### The density of Ga3InTe4 (P3m1) as a function of the strain along [1-100] under uniaxial stress

We look for the strain along [1-100] under uniaxial stress that brings the density of Ga3InTe4 (P3m1) to 5.616 g/cm³, with a tolerance of 0.005 g/cm³. The calculations use PBE+D3(BJ) as implemented in GPAW 26.7.0. We can run calculations at -2, -1, 0, +1 and +2 %, and at no other settings.

At 0 %, the starting point, the result is 5.589 g/cm³. It is well established that stretching a crystal usually lowers its density. With the current value too low, the sensible next choice is −1 %, and it yields 5.616 g/cm³. This run meets the target. At −1 % we obtain 5.616 g/cm³, and the search ends after two runs.